We look for the pressure at which the density of SiGe (P3m1) reaches 4.044 g/cm³, within 0.009 g/cm³, using PET-MAD-S 1.6 in UPET. We can run at 0, 1, 2, 3 and 4 GPa only.

We start at 0 GPa and obtain 3.899 g/cm³. It is known that pressure raises the density. As the current value is too low, the search moves to 2 GPa and obtains 3.997 g/cm³. From a straight line through the two latest results, the target should lie near 3.0 GPa. The closest setting, 3 GPa, gives 4.042 g/cm³. The target of 4.044 g/cm³ is thus met within the tolerance after three runs.